## Adjusting biaxial strain in the (10-10) plane to reach a target density for AlGa3SbAs3 (P3m1)

PBEsol calculations in VASP are used to find the biaxial strain in the (10-10) plane at which AlGa3SbAs3 (P3m1) has a density of 4.896 g/cm³, to within 0.020 g/cm³. The available settings are -2.4, -1.2, 0, +1.2 and +2.4 %, and no runs can be made at other values.

At 0 % the calculation gives 4.979 g/cm³. The value so far is too high. Since stretching a crystal usually lowers its density, the next setting is +2.4 %, which gives 4.819 g/cm³. The last two points put the target near +1.2 % on a straight line. Run at +1.2 %, the nearest available, gives 4.902 g/cm³. This meets the target within the tolerance, and no further runs are needed.